Our goal: tune the pressure until the volume per atom of Ti2CuAuSi4 (P-4m2) comes to 13.650 Å³, to within 0.060 Å³. Each run is a MACE-MPA-0 calculation done in MACE. Keep in mind that runs are possible only at 0, 5, 10 and 15 GPa, and at no other setting.

At 15 GPa, our first calculation comes out at 13.296 Å³.

The result is too low. It helps to recall that pressure lowers the volume per atom. Following that, we try 5 GPa, which gives 14.079 Å³.

A straight line through the last two runs reaches the target at about 10.5 GPa. The nearest setting we can use is 10 GPa, and it gives 13.684 Å³.

That falls within the tolerance, so we are done.